Finding which of the 11 crystals of space group Ama2 has a mean nearest-neighbour distance of 2.50 Å, within 0.02 Å, meant calculating the candidates one after the other, which I did with PBE in Quantum ESPRESSO.

The mean atomic mass, which did not need calculating, is given for each candidate in the table below.

```
candidate,mean atomic mass (u)
Nb2VSn,88.9
BaCu2SnSe4,87.4
BaMgS2O7,30.7
SnPb2Se4,121.3
KLi2AuO2,47.0
NbV2Al,55.4
TaW3,183.1
BaMgTe2O7,48.1
W3Mo,161.9
NbV2Ga,66.1
TiW3,149.8
```

Earlier results for crystals of space group Ama2 show that those with a higher mean atomic mass mostly have a larger mean nearest-neighbour distance, and I used this to guide the choice.

1. The search began with W3Mo, at 2.61 Å.
2. Since the result was above the target, I moved to TiW3, with a lower mean atomic mass of 149.8 u, and got 2.60 Å.
3. This was too high, which called for a lower mean atomic mass. I chose SnPb2Se4 at 121.3 u, and the result was 2.71 Å.
4. The rule of thumb failed for SnPb2Se4, whose result lay further from the target, so the mean atomic mass alone does not settle it. The search continued from that point. To bring the value down, the next candidate needed a lower mean atomic mass, so I took BaCu2SnSe4 (87.4 u), which gave 2.59 Å.
5. The last two results, joined by a straight line, point to a mean atomic mass of about 62.0 u. Among the remaining crystals NbV2Ga is closest, with 66.1 u, and it gave 2.51 Å.

That makes this crystal the one being looked for, and the search stops here.